Finding the pressure that gives Si2N2O (Cmc2_1) its target lattice parameter a

This search fixes the pressure for which Si2N2O (Cmc2_1) reaches a lattice parameter a of 8.867 Å, give or take 0.007 Å. Calculations: PBEsol, VASP 6.6.1. The setup allows runs at 0, 1.5, 3 and 6 GPa and at no other settings.

First run at 0 GPa: 8.931 Å.

We know that pressure usually shortens the lattice parameters. With the value too high, the next setting is 3 GPa, and it returns 8.870 Å. The result falls within the tolerance, and the search ends.